Finding the pressure that gives CoS2 (Pa-3) a chosen density of states near the Fermi level

At which pressure does the density of states near the Fermi level of CoS2 (Pa-3) reach 0.467 states/eV per atom, within 0.004 states/eV per atom? Calculations with PBE in CP2K answer this. The crystal structures had been relaxed with PBEsol before these calculations. Runs are possible at 0, 1.5, 3 and 4.5 GPa, and not at any setting in between.

The search starts at 0 GPa, with a result of 0.455 states/eV per atom. A result below the target from the first run, made at an extreme setting, leaves only one side of the range to explore. The search therefore moves to 3 GPa, where the value is 0.488 states/eV per atom. The last two results, joined by a straight line, reach the target at about 1.1 GPa. A run at 1.5 GPa, the nearest setting, gives 0.465 states/eV per atom. This is close enough to the target to fall within the tolerance, and the search finishes with three runs.